The aim was to find the strain along [100] under uniaxial stress at which the transverse strain of GeO2 (rutile) reached 0.278 %, within 0.050 %. Calculations with PBEsol in VASP were used to answer this. The workflow allowed runs at -1.6, -0.8, +0.8 and +1.6 % and at no other settings.

The search began at -1.6 %, which gave 0.539 %. The current value was too high, and a crystal that is stretched in one direction usually shrinks across it. Accordingly, +0.8 % was chosen as the next setting. Its run gave -0.279 %. A straight line through the last two runs reached the target at about -0.83 %. The nearest setting available was -0.8 %, which gave 0.274 %. This was within the tolerance of the target, and the search ended after three runs.